Calculations with G0W0@PBEsol, performed in VASP, were used to establish at which pressure the band gap of Cs2Se (P6_3/mmc) came to 3.23 eV within a tolerance of 0.03 eV. These calculations were performed on structures relaxed in advance with PBE. Runs were possible only at the following settings: 0, 0.5, 1 and 2 GPa.

The initial setting was 0 GPa, for which 3.15 eV was obtained.

Because the opening run sat at an extreme of the range and its result fell short of the target, the search continued from the one side left open. Setting 0.5 GPa was tried next and yielded 3.29 eV.

Although the settings 0 GPa and 0.5 GPa were neighbours whose results enclosed the target of 3.23 eV, neither result fell within the tolerance. The nearest value, 3.29 eV, came from 0.5 GPa. A linear estimate between the two put the target at about 0.29 GPa.